This search looks for the thickness of a film with (110) faces at which the mean nearest-neighbour distance of AlAs (zinc blende) comes to 2.4448 Å, to within 0.0010 Å. PBE+D3(BJ) calculations, run in CP2K 2026.2. The grid of settings is fixed at 4.1, 8.1, 12.2 and 16.2 Å, so every run has to use one of these.

Run 1: 16.2 Å, result 2.4508 Å. Starting at an end of the range gave a value that was too high. That leaves settings on one side only. The next run uses 12.2 Å and gives 2.4484 Å. The last step helped but fell short. Going on to 4.1 Å gives 2.4113 Å. Target bracketed by 4.1 Å and 12.2 Å. At 8.1 Å, in between, the result is 2.4455 Å. The target is met within tolerance after four runs. No further runs.